To find the pressure that brings the lattice parameter c of GaCuO2 (P3m1) to 5.464 Å, within a tolerance of 0.002 Å, a sequence of PBE calculations was run with VASP. It should be kept in mind that the available settings are limited to 0, 2, 4 and 6 GPa.

The search begins at 0 GPa, where the result is 5.505 Å. The result so far was too high, and since pressure usually shortens the lattice parameters, the next run used 4 GPa, which gave 5.469 Å. Since the change so far is in the right sense but too small, the calculation is repeated further along at 6 GPa and yields 5.465 Å. This lies within the tolerance, and the search ended there.